### The strain along [001] under uniaxial stress at which Si5Ge2C3 (Cm) reaches the wanted volume per atom

In this part we want to find the strain along [001] under uniaxial stress at which the volume per atom of Si5Ge2C3 (Cm) reaches 13.853 Å³, within 0.009 Å³. To answer this we ran calculations with PBEsol in VASP. The calculations could be done at 0, +1.2, +2.4 and +3.6 % only.

The first run, at 0 %, gives 13.756 Å³. Our current value is too low. From physics we expect that stretching a crystal usually gives it more volume. Following that, we chose +1.2 %, and it gave 13.848 Å³. This is close enough to 13.853 Å³, and we are done after two runs.